Finding a crystal with a given ionisation energy among films that contain arsenic

The question here is which of 15 films that contain arsenic has an ionisation energy of 4.51 eV, to within 0.03 eV. We calculate the ionisation energy for one candidate at a time with AM05 in SIESTA. The geometries used here come from an earlier relaxation with PBE.

Earlier calculations give the following band gaps for the candidates.

```
candidate          crystal structure    film  band gap (eV)
AlInAs2(11-20)                   R3m   4.2 Å          1.857
Al2GaAs2P(010)                  Imm2   6.0 Å          0.462
Ga3B2SbAs4(11-20)                R3m   3.9 Å          1.354
CsVAs2Te7(100)                    C2   5.3 Å          0.277
Al5As3P2(11-20)                  R3m   4.0 Å          2.097
In5AsN4(100)                    Imm2   7.3 Å          0.544
AlGa4As5(010)                     Cm   4.1 Å          1.767
LiBeAs(100)                   P4/nmm   7.5 Å          1.302
Ga5SbAs4(11-20)                  R3m   6.2 Å          0.344
Al4SbAs2P(11-20)                 R3m   8.2 Å          0.939
Ga3SbAs2(010)                   Imm2  12.5 Å          0.640
Ga3AlAs4(010)                     Cm   4.1 Å          1.798
Al2BiAs(11-20)                  P3m1   6.4 Å          0.306
AlGa2InAs4(11-20)                R3m   8.3 Å          1.229
AlGaSbAs(11-20)                  R3m   4.2 Å          1.617
```

Earlier results for films that contain arsenic show that those with a larger band gap mostly have a higher ionisation energy, which guides the choice.

Starting with AlGaSbAs(11-20), the result is 5.08 eV. This is above the target, so we move to a crystal with a smaller band gap, namely Ga3SbAs2(010) (0.640 eV), which gives 4.50 eV. That makes this the crystal we were after, and the search is complete.